For Mo (bcc), the mean nearest-neighbour distance is to be brought to 3.2323 Å, within 0.0300 Å, by choice of share of Mo replaced by In. Each run is a calculation with PET-MAD-S 1.6 in UPET 0.3.1. Only the following settings are available for calculation: 0, 25, 50, 75 and 100 %.

First run: 25 %, result 2.7902 Å. Since the value is below the target and one run gives no direction, the next run is at 0 %. The result is 2.7386 Å. Moving away from the target. Reversing to 50 % yields 2.8597 Å. Since the last step fell short, 75 % is tried next. The result is 3.0048 Å. The value moved toward the target but did not reach it. Going further, to 100 %, gives 3.2500 Å. The result lies within the tolerance, and the search stops here, after five runs. The interpolated setting for exactly 3.2323 Å is about 98.2 %.